Screening crystals of four elements for a given band gap

The question here is which of 11 crystals of four elements has a band gap of 2.884 eV, within 0.100 eV. The band gap was calculated with MS2 in GPAW, for one candidate at a time. The geometries entering these calculations come from a prior relaxation with PBEsol. The following table gives the known mean atomic mass of each candidate.

| candidate | mean atomic mass (u) |
|---|---|
| NaLiGa2Te4 (I-42m) | 85 |
| Zr2SiGeO8 (I-4) | 34 |
| Ge3TeSeS (P3m1) | 76 |
| Ta2NbWGe8 (Pmmm) | 102 |
| Rb2KFeF6 (Fm-3m) | 38 |
| TiPbTeO2 (P4mm) | 83 |
| Zr2HfTiS8 (C222) | 55 |
| Hf3ZnGa3Co2 (P-6) | 103 |
| TiGeSn2O8 (R3m) | 40 |
| GaBSbN (P3m1) | 54 |
| HfCoIr2Si4 (Pm) | 92 |

Earlier results for crystals of four elements show that those with a higher mean atomic mass mostly have a smaller band gap. We use this to guide the choice of candidates.

A first calculation for Ge3TeSeS gives 0.371 eV. This is too low, so the next candidate should have a lower mean atomic mass. We chose Zr2SiGeO8, with a mean atomic mass of 34 u, which gives 4.518 eV. A straight line through the last two results puts the target at a mean atomic mass of about 51 u. Of the candidates left, GaBSbN comes nearest (54 u), and it gives 0.000 eV. A linear estimate from the last two results places the target near a mean atomic mass of 41 u. The closest remaining candidate is TiGeSn2O8, at 40 u, which gives 2.928 eV. This crystal therefore meets the requirement, and no further candidates need to be calculated.